Runs with r2SCAN in VASP 6.6.1 determine at which biaxial strain in the (001) plane the minimum direct gap of Y4Sc2GaInN8 (Cm) comes to 1.094 eV, within 0.010 eV. Before these calculations, each structure was relaxed with PBEsol. The settings open to calculation are -3.6, -2.4, -1.2 and 0 %, and no others.

The search starts at 0 %, with a result of 1.318 eV. Because the first run, at the end of the range, already came out too high, the search moves to the remaining side and continues with -1.2 %: 1.253 eV. A linear estimate through the last two results gives about -4.1 %. Nearest available is -3.6 %: 1.088 eV. The result is within the tolerance, and the search stops.